At what shear strain between [110] and [001] does the Fermi velocity of NiSi2 (fluorite) reach 6.637 ×10⁵ m/s, within 0.020 ×10⁵ m/s? We answer this with r2SCAN calculations in the unnamed plane-wave code. We can carry out calculations at 0, +2.25, +4.5 and +6.75 %, and at no other settings.

We started at +4.5 %, which gives 6.345 ×10⁵ m/s.

The value is below the target. With only one point the direction is unclear, so a second run at 0 % was made, giving 6.645 ×10⁵ m/s.

That is within the tolerance of the target, so the search stops here.

By interpolation, the value 6.637 ×10⁵ m/s itself lies at about +0.12 %.